Which of the crystals that contain tellurium has the required band gap

The aim is to find, among 16 crystals that contain tellurium, one with a band gap of 0.81 eV to within 0.06 eV. Each candidate was calculated in turn with PBE in VASP 6.6.1. Known values of the mean atomic mass for the candidates are as follows.

<table>
<tr><th>candidate</th><th>mean atomic mass (u)</th></tr>
<tr><td>Ge5Te3SeS (Cm)</td><td>85.70</td></tr>
<tr><td>Mg2Cd2TeSe3 (Cm)</td><td>79.74</td></tr>
<tr><td>Li2GaPTe (P4/mmm)</td><td>48.44</td></tr>
<tr><td>MnCu2SnTe4 (I-42m)</td><td>101.39</td></tr>
<tr><td>GaCuTe2 (R-3m)</td><td>97.12</td></tr>
<tr><td>Zn3Be2Te3Se2 (R3m)</td><td>75.49</td></tr>
<tr><td>MgZn5Hg2Te8 (P3m1)</td><td>110.82</td></tr>
<tr><td>GeSnTeSe (P1)</td><td>99.48</td></tr>
<tr><td>MgGe2TeO6 (Fm-3m)</td><td>39.32</td></tr>
<tr><td>Cd12TeSe9S2 (Cm)</td><td>93.81</td></tr>
<tr><td>Zn3BeTe4 (Cm)</td><td>89.44</td></tr>
<tr><td>HgCdTe2 (Ima2)</td><td>142.05</td></tr>
<tr><td>GeSnBiSb3Te8 (Pm)</td><td>127.60</td></tr>
<tr><td>Gd2TeO2 (I4/mmm)</td><td>94.82</td></tr>
<tr><td>Mg6TeSe2S3 (P3m1)</td><td>43.96</td></tr>
<tr><td>MgCr4Te8 (R-3m)</td><td>96.39</td></tr>
</table>

The choice is guided by earlier results for crystals that contain tellurium: in these, a higher mean atomic mass usually comes with a smaller band gap. Starting with GaCuTe2, we obtain 0.00 eV. The value is too low, so the next candidate, Zn3Be2Te3Se2, has a lower mean atomic mass (75.49 u). It yields 0.81 eV. This meets the target of 0.81 eV, so it is the crystal in question.